Using PBE in VASP 6.6.1, we go through 11 films with (001) faces one by one, looking for an ionisation energy of 4.231 eV within 0.200 eV. From earlier calculations, the mean nearest-neighbour distance is already known for every candidate:

| candidate | crystal structure | film | mean nearest-neighbour distance (Å) |
|---|---|---|---|
| Cs2KI3(001) | – | 11 Å, Cs at the surface | 3.60 |
| NaSb(001) | P2_1/c | 16.7 Å | 3.06 |
| SnSe2(001) | Fd-3m | 11.1 Å | 2.69 |
| MgTi2O5(001) | Cmcm | 15.2 Å | 1.87 |
| LuTaO4(001) | P2/c | 10.5 Å | 1.95 |
| TaNO(001) | P2_1/c | 5.1 Å | 1.93 |
| ZnWO4(001) | P2/c | 10.0 Å | 1.84 |
| KIO4(001) | I4_1/a | 13.0 Å | 1.98 |
| KNaTe(001) | Pnma | 18.8 Å | 3.23 |
| SnSe(001) | rock salt | 9.0 Å | 2.93 |
| BaSiN2(001) | Cmce | 11.5 Å | 1.98 |

Earlier results for films with (001) faces show that those with a larger mean nearest-neighbour distance mostly have a lower ionisation energy, which helps choose where to look next. First up is KNaTe(001), with an ionisation energy of 3.565 eV. Below the target. SnSe(001) has a smaller mean nearest-neighbour distance, 2.93 Å, and gives 4.202 eV. That matches the target of 4.231 eV, and the search ends after two runs.